Finding a crystal with a set basal-plane phonon-limited resistivity at 300 K among crystals of space group P-3m1

Target: a basal-plane phonon-limited resistivity at 300 K of 81.6 μΩ cm, with a tolerance of 1.0 μΩ cm. Candidates: 9 crystals of space group P-3m1. Each is calculated in turn with PBEsol in the unnamed plane-wave code. From earlier calculations, the Fermi velocity of each candidate is already known:

```
candidate  mean Fermi velocity (×10⁵ m/s)
AgPdSn2                               9.9
NbW2                                  8.1
TiAg                                  2.4
Ta2W                                  4.8
PtRh                                  3.3
CuIr                                  4.1
TaMoC2                                3.9
Al3Ag                                10.8
Zr2CN                                 4.9
```

The choice is guided by earlier results for crystals of space group P-3m1, where a higher Fermi velocity mostly went along with a lower basal-plane phonon-limited resistivity at 300 K.

We start with NbW2. Its basal-plane phonon-limited resistivity at 300 K comes out as 3.6 μΩ cm. The result is below the target, which points to a crystal with a lower Fermi velocity. For TiAg, with a Fermi velocity of 2.4 ×10⁵ m/s, the value obtained is 81.9 μΩ cm. The value is within the tolerance, so the search ends with this crystal after two runs.